### Adjusting biaxial strain in the (11-20) plane to reach a set in-plane stress for Mg2SeS (R-3m)

At which biaxial strain in the (11-20) plane does the in-plane stress of Mg2SeS (R-3m) come to 2.72 GPa, within 0.30 GPa? This is determined by calculations with PBEsol in VASP 6.6.1. Calculations are restricted to the settings -2.4, -1.2, +1.2 and +2.4 %.

Run 1 at +1.2 %: 1.76 GPa.

The result so far is too low, and more stretching needs more tensile stress. On that basis the search continues with +2.4 %, which returns 3.39 GPa. Between +1.2 % and +2.4 % there is no further setting to try, and the target of 2.72 GPa sits between their results without either being close enough. The nearest value is 3.39 GPa, from +2.4 %. Interpolation between the two points puts the target at about +1.9 %.